To find where the lattice parameter a of NbMoSeS3 (P3m1) comes to 3.251 Å, within 0.003 Å, we vary the pressure and calculate each setting with r2SCAN+D3(BJ) in GPAW 26.7.0. Only the settings 0, 1.5, 3 and 6 GPa are available for calculation.

We start at 1.5 GPa and obtain 3.268 Å.

The value so far is too high. Since pressure usually shortens the lattice parameters, the next run moves to 3 GPa, which gives 3.253 Å.

That is within the tolerance, so the search stops here.